**Search for the thickness of a film with (100) faces that gives VO2 (P4_2/mnm) the wanted surface energy**

The aim is to find the thickness of a film with (100) faces at which VO2 (P4_2/mnm) has a surface energy of 0.89 J/m² (within 0.01 J/m²), using PBEsol calculations carried out with SIESTA. Only the settings 4.5, 6.8, 9.1 and 11.3 Å were accessible in the calculations.

The first run, at 4.5 Å, gives 0.94 J/m².

The first run was made at one end of the available range, and its result was too high. Only settings on one side of it therefore remain, and the next run uses 6.8 Å, which gives 0.89 J/m².

This lies within the tolerance, so the search ends here.